# Finding the biaxial strain in the (001) plane that gives NaLaTi2O6 (I-42m) a chosen mean nearest-neighbour distance

We want to find the biaxial strain in the (001) plane at which NaLaTi2O6 (I-42m) has a mean nearest-neighbour distance of 2.0590 Å, give or take 0.0010 Å. To do so, we run calculations with PBEsol in VASP 6.6.1. Only the following settings can be computed: -2.4, -1.2, 0, +1.2 and +2.4 %.

The first run, at 0 %, gives 2.0548 Å. With the current result too low, physics offers a clear hint: stretching a crystal usually moves its atoms apart. Following that hint, the search moves to +1.2 %, which gives 2.0596 Å. This result is within the tolerance, which brings the search to an end.